Target density for GaCuO2 (R-3m): search over the pressure

Calculations with PET-OMAD-S in UPET are used to find at which pressure the density of GaCuO2 (R-3m) comes to 6.40 g/cm³, within 0.02 g/cm³. The available settings are 0, 2.5, 5 and 10 GPa. No other settings can be run.

We start at 0 GPa. The result is 6.29 g/cm³.

So far the value is too low. We know that pressure raises the density. The search therefore moves to 5 GPa and obtains 6.48 g/cm³.

A linear estimate from the last two runs puts the target near 2.9 GPa. We run at 2.5 GPa, the closest setting, and get 6.39 g/cm³.

The target is met within the tolerance, and the search is complete.